# Screening crystals of space group R3m that contain tin for a target elastic constant C44

I have 14 crystals of space group R3m that contain tin to choose from, and I want one with an elastic constant C44 of 34 GPa within 1 GPa. I compute the elastic constant C44 for one candidate at a time, with PET-OMAD-S in UPET.

I start from earlier calculations, which give the mean nearest-neighbour distance for every candidate:

```
candidate    mean nearest-neighbour distance (Å)
Ge5Sn2Pb3                                  2.685
Si5Sn3                                     2.454
Ge4SnTe2S3                                 2.716
Si9Sn                                      2.369
Ge2SnN4                                    1.982
SiSn2Pb5                                   2.817
Ge4SnTe2Se3                                2.776
Si3Ge3Sn2                                  2.455
ZnSnAsP                                    2.449
HgSnTeSe                                   2.941
CdSnP2                                     2.498
GeSnTeSe                                   2.861
CdSnSb2                                    2.781
Si7Ge3Sn4                                  2.468
```

Earlier results for crystals of space group R3m that contain tin show that those with a larger mean nearest-neighbour distance mostly have a lower elastic constant C44, and I used this to guide my choice.

The first candidate is Ge4SnTe2Se3, with an elastic constant C44 of 31 GPa. The value is below the target. I therefore chose Ge4SnTe2S3, with its smaller mean nearest-neighbour distance of 2.716 Å, and got 24 GPa. For Ge4SnTe2S3 the value moved the wrong way, contrary to what the rule of thumb suggests. So the mean nearest-neighbour distance does not decide everything, and I carry on. Since the result is too low, I moved to Ge5Sn2Pb3, whose mean nearest-neighbour distance is smaller at 2.685 Å. The result is 14 GPa. The rule of thumb failed for Ge5Sn2Pb3, whose result moved away from the target. The mean nearest-neighbour distance alone does not settle it, so the search continues. Since the result is too low, I moved to Si7Ge3Sn4, whose mean nearest-neighbour distance is smaller at 2.468 Å. The result is 20 GPa. Since the result is too low, I moved to Si9Sn, whose mean nearest-neighbour distance is smaller at 2.369 Å. The result is 34 GPa. I therefore ended the search here, since this is the crystal I set out to find.